Searching crystals of space group Pmmm that contain nickel for a wanted longitudinal speed of sound

Here is how I searched 10 crystals of space group Pmmm that contain nickel for a longitudinal speed of sound of 5.161 km/s, within 0.040 km/s. The runs used SevenNet-0 in SevenNet, one candidate at a time.

Below is what earlier calculations give for the mean nearest-neighbour distance of each candidate.

| candidate | mean nearest-neighbour distance (Å) |
|---|---|
| NiCu7Ag2Pt2 | 2.60 |
| CoNi2Pt | 2.48 |
| MnGaNiRh | 2.61 |
| FeCoNiRe | 2.54 |
| CoNiMo2 | 2.58 |
| MnFeCoNi5 | 2.46 |
| Co2NiPd | 2.46 |
| Fe2Ni5Pt | 2.49 |
| Fe2Ni5Pd | 2.49 |
| Ni2PdPt | 2.63 |

For crystals of space group Pmmm that contain nickel, earlier results show a clear trend. A larger mean nearest-neighbour distance usually means a lower longitudinal speed of sound. So I picked candidates with that in mind. Fe2Ni5Pd came first, with a result of 5.078 km/s. That is too low, so I picked a crystal with a smaller mean nearest-neighbour distance: CoNi2Pt, at 2.48 Å. It gave 5.142 km/s. This one fits, so I stopped here.